### Screening films that contain hafnium for a target ionisation energy

We look among 14 films that contain hafnium for one with an ionisation energy of 5.5 eV, within 0.1 eV. The ionisation energy is calculated for one candidate at a time, with PBE in VASP 6.6.1. The structures come from an earlier relaxation with PBEsol.

Known values of band gap from earlier calculations:

```
candidate          crystal structure                    film  band gap (eV)
HfSnO4(010)                     Cmmm                  13.7 Å          1.819
Y2HfSiO7(010)                     Cm                   4.6 Å          3.172
BaSrHf2O6(100)                 I-42m                  11.6 Å          3.698
HfSO(001)                      P2_13                  11.3 Å          2.105
Hf2N2O(100)                     C2/m                  17.8 Å          1.967
SrHfO3(100)                   I4/mcm                  11.4 Å          3.953
HfSiO4(110)                    F-43m                  11.6 Å          0.835
Hf2NiPtGe2(11-20)                R3m                   4.2 Å          0.254
HfTiO4(010)                 P2_12_12                  10.2 Å          2.884
HfMoO5(100)                   Pmn2_1                   9.6 Å          1.497
BaHfN2(11-20)                    R3m                   7.3 Å          0.549
ZrHfSe2O2(010)                     –  7 Å, Se at the surface          0.217
BaHfTe3(100)                    Pnma                  16.1 Å          0.738
Hf3Ta2O10(001)                     –  8 Å, Ta at the surface          0.160
```

Among films that contain hafnium, those with a larger band gap mostly have a higher ionisation energy, according to earlier results. The search uses this trend. The first candidate is HfTiO4(010). Its ionisation energy comes out at 6.7 eV. Too high, so a crystal with a smaller band gap is tried: HfSnO4(010), at 1.819 eV, which gives 7.3 eV. HfSnO4(010) breaks the rule of thumb. Its result lies further from the target. Other factors besides band gap matter. The search continues. Since the value is too high, we try Hf3Ta2O10(001). Its band gap of 0.160 eV is smaller. The result is 3.3 eV. A linear estimate from the last two results points to a band gap near 1.072 eV. The closest remaining candidate is HfSiO4(110) (0.835 eV). Its result is 5.5 eV. The result is close enough to 5.5 eV, so this is the crystal looked for.